# Finding the share of Si replaced by Ge that gives SiO2 (P6_3/mmc) a chosen band gap

The task here is to find the share of Si replaced by Ge that brings the band gap of SiO2 (P6_3/mmc) to 5.317 eV, with a tolerance of 0.200 eV. The answer comes from calculations with PBEsol using VASP. Before these calculations, the structures had been relaxed with another method, PBE. Calculations are available only at the following settings: 0, 25, 50, 75 and 100 %.

Our starting point is 100 %, which gives 2.198 eV. Since the first run already sat at one end of the range of settings and its value was too low, the remaining candidates all lie on one side of it. Of these, 50 % comes next, and it gives 3.785 eV. From a straight line through the two most recent results, the target lies at about 2 %. So the next run is at 0 %, the nearest available setting. It gives 5.342 eV. This lies close enough to the target, and we stop here.

The table below lists all of these runs in the order in which they were made.

```
share replaced (%)  band gap (eV)
100                         2.198
50                          3.785
0                           5.342
```